**Matching a target effective hole mass within a set of sheets that contain hafnium**

Calculations with r2SCAN+D3(BJ), performed in VASP for one candidate at a time, are used to find which of 11 sheets that contain hafnium has an effective hole mass of 0.20 mₑ to within 0.01 mₑ. Earlier calculations provide the band gap for every candidate, as given in the following table.

```
candidate             form  band gap (eV)
HfPtSe2S2     single layer          0.818
ZrHfTiS6          2 layers          1.004
ZrHfSe2S2     single layer          1.067
ZrHfSn2S8     single layer          1.670
ZrHfSe4           2 layers          0.803
ZrHf2TiS8         2 layers          0.950
ZrHf2TiBr4N4  single layer          1.784
ZrHf2Se6      single layer          0.907
Hf2TiS6       single layer          0.904
HfSn2SeS5         2 layers          1.044
ZrHf2Se2S4        2 layers          1.165
```

Earlier results for sheets that contain hafnium show that those with a larger band gap mostly have a larger effective hole mass. This guides the choice of candidates.

1. The first calculation, for HfSn2SeS5, gives 0.39 mₑ.
2. As the result exceeds the target, the next candidate should have a smaller band gap. ZrHfSe4, at 0.803 eV, is chosen and yields 0.20 mₑ.

Accordingly, this is the crystal sought, and the search is concluded.